### A worked search: matching a target band gap among films that contain aluminium

Our question: among 9 films that contain aluminium, which one has a band gap of 2.8 eV, to within 0.1 eV? Each candidate is calculated separately with PBE in VASP 6.6.1. The table below lists the mean nearest-neighbour distance of each candidate, taken from earlier calculations.

| candidate | crystal structure | film | mean nearest-neighbour distance (Å) |
|---|---|---|---|
| Al5GaN6(10-10) | P31m | 9.4 Å | 1.8569 |
| InAlSb2(11-20) | R3m | 4.5 Å | 2.7018 |
| AlCuSn(110) | – | 8 Å, Sn at the surface | 2.5078 |
| AlGaAsN(11-20) | P3m1 | 5.3 Å | 2.0342 |
| VAlO4(100) | I-4m2 | 3.7 Å | 1.7621 |
| Al2SbAs(11-20) | R3m | 12.7 Å | 2.5266 |
| Al2In3Ag5(100) | – | 12 Å, Al at the surface | 2.8670 |
| Al4Ni(001) | I4/m | 5.8 Å | 2.5874 |
| AlGaIn2Sb4(11-20) | R3m | 6.8 Å | 2.7534 |

For films that contain aluminium, earlier results suggest that a larger mean nearest-neighbour distance usually goes with a smaller band gap. This helps us decide which candidate to try.

1. We start with AlCuSn(110). The calculation gives 0.0 eV.
2. Since the value falls short, we look for a smaller mean nearest-neighbour distance. VAlO4(100) has 1.7621 Å, and its result is 2.8 eV.

We are now close enough to the target of 2.8 eV, and this crystal is the one we wanted.